The task is to find which of 12 crystals of space group R3m that contain carbon has a shear modulus of 82.8 GPa, within 5.0 GPa. We shall calculate the shear modulus with PET-MAD-S 1.6 in UPET, taking one candidate after another.

Earlier calculations provide the following values of the formation energy for the candidates.

| candidate | formation energy (eV/atom) |
|---|---|
| TiWSiC | -0.4423 |
| NbWC | -0.2958 |
| Ti4VC2N3 | -1.5013 |
| Si4Ge5C | 0.2519 |
| TiSi4C5 | -0.2883 |
| HfTi4CN4 | -1.8076 |
| Si6SnC7 | -0.0933 |
| SiSn3C | 0.5902 |
| HfSiC2 | -0.1352 |
| HfMoCN | -0.8976 |
| HfWMoC2 | -0.2889 |
| MgSnCS | 0.2597 |

For crystals of space group R3m that contain carbon, earlier results suggest that the shear modulus is mostly lower where the formation energy is higher. This is our guide in choosing the next candidate.

Our first calculation is for HfTi4CN4, and it gives 164.0 GPa.

Too high. Following the rule of thumb, we move to a higher formation energy and try TiWSiC (-0.4423 eV/atom), which gives 96.2 GPa.

Fitting a straight line to the last two results, we expect the target near a formation energy of -0.1725 eV/atom. We try HfSiC2, the nearest remaining candidate at -0.1352 eV/atom, and get 62.6 GPa.

The last two results define a straight line that reaches the target at a formation energy of about -0.3198 eV/atom. NbWC, with -0.2958 eV/atom, is the closest of the remaining crystals, and it gives 81.4 GPa.

That falls within the tolerance, so the search among the crystals is complete.